# Worked example: finding the biaxial strain in the (100) plane at which GaAlN2 (Cm) reaches a chosen minimum direct gap

We want the biaxial strain in the (100) plane that brings the minimum direct gap of GaAlN2 (Cm) to 3.033 eV, with a tolerance of 0.010 eV. To find it, we run calculations with rev-vdW-DF2 in CP2K 2026.2 at several settings. Keep in mind that the geometries come from an earlier relaxation with PBEsol. Only the settings -2, -1, 0, +1 and +2 % are open to us, so we work with these.

Our first try is at 0 %, and it comes out at 2.958 eV. Too low so far. To see which way the value moves, we make a second run at -1 %, which gives 2.999 eV.

A straight line through the last two runs reaches the target at about -1.8 %. The nearest available setting is -2 %, and it gives 3.027 eV. The result falls within the tolerance, so the search is finished after three runs.